For ScTaB4 (Pmmm), we want the share of B replaced by P that gives a lattice parameter b of 3.57 Å within 0.01 Å. Calculations with MACE-MPA-0 in MACE settle this. Only the settings 0, 6.25, 12.5 and 25 % are available for runs.

At 0 %, the first result is 3.44 Å. An extreme setting was used first, and the result was too low. The remaining candidates all lie on one side of it. Next is 12.5 %, with a result of 3.50 Å. A straight line through the last two runs reaches the target at about 27.1 %. The nearest available setting is 25 %, which gives 3.57 Å. That is within the tolerance, which ends the search after three runs.